Step by step: choosing the pressure for a wanted density in ZnS (zinc blende)

For ZnS (zinc blende), we looked for the pressure at which the density was 4.24 g/cm³, give or take 0.02 g/cm³. We ran r2SCAN in the unnamed code at one setting after another. We could only run calculations at -2, -1, 0, 0.9, 2.1, 4.5, 9, 15, 22.5 and 30 GPa, so we limited the search to these settings.

At 0 GPa, the first calculation gave 4.14 g/cm³. We were too low at this stage. Since pressure raises the density, we moved to 15 GPa, on the side that should correct this. That run gave 4.76 g/cm³.

We drew a straight line through the last two results. It crossed the target at about 2.42 GPa, so we ran the nearest available setting, 2.1 GPa, and got 4.24 g/cm³. Since this was close enough to the target of 4.24 g/cm³, no further runs were needed.